At which biaxial strain in the (001) plane does the volume per atom of Ta2O5 (C2/c) come to 11.889 Å³, within 0.010 Å³? We answer this with r2SCAN+SOC calculations in the unnamed code. The available settings are -1.5, -1, -0.5 and 0 %. No others can be used.

The search begins at −1 %. This gives 11.812 Å³.

The value so far is too low. We know that stretching a crystal usually gives it more volume. The next setting is therefore −0.5 %. It gives 11.885 Å³.

This is within the tolerance. The search ends.